The question is which of 12 crystals that contain molybdenum reaches a minimum direct gap of 3.2 eV, within 0.1 eV. We answer it by calculating one candidate after the other with r2SCAN+rVV10 in the unnamed code.

Earlier calculations give the following values of mean nearest-neighbour distance for the candidates.

```json
[
  {"candidate": "WMoO6", "structure": "Pmn2_1", "mean nearest-neighbour distance (Å)": 1.7676},
  {"candidate": "WMoO6", "structure": "P2_1/m", "mean nearest-neighbour distance (Å)": 1.7678},
  {"candidate": "W2Mo2Te5Se2S", "structure": "Cm", "mean nearest-neighbour distance (Å)": 2.5814},
  {"candidate": "WMoO6", "structure": "Pmc2_1", "mean nearest-neighbour distance (Å)": 1.7677},
  {"candidate": "MoSeS", "structure": "Cm", "mean nearest-neighbour distance (Å)": 2.4420},
  {"candidate": "ZnMoO4", "structure": "C2/c", "mean nearest-neighbour distance (Å)": 1.8302},
  {"candidate": "MoTeSe", "structure": "P6_3mc", "mean nearest-neighbour distance (Å)": 2.5991},
  {"candidate": "WMo3SeS7", "structure": "P3m1", "mean nearest-neighbour distance (Å)": 2.4152},
  {"candidate": "WMoTe4", "structure": "Cmm2", "mean nearest-neighbour distance (Å)": 2.7194},
  {"candidate": "BaMoO4", "structure": "I4_1/a", "mean nearest-neighbour distance (Å)": 1.9307},
  {"candidate": "MoO3", "structure": "P2_1/m", "mean nearest-neighbour distance (Å)": 1.7551},
  {"candidate": "WMoO4", "structure": "P-6m2", "mean nearest-neighbour distance (Å)": 2.0288}
]
```

A useful guide comes from earlier results for crystals that contain molybdenum. Those with a larger mean nearest-neighbour distance mostly have a smaller minimum direct gap, so we pick candidates with this in mind.

Starting with WMoO6 (P2_1/m), we obtain 2.7 eV.

Since we are below the target, we choose a crystal with a smaller mean nearest-neighbour distance. MoO3, at 1.7551 Å, gives 3.2 eV.

We have found it: MoO3, with 3.2 eV, after two runs.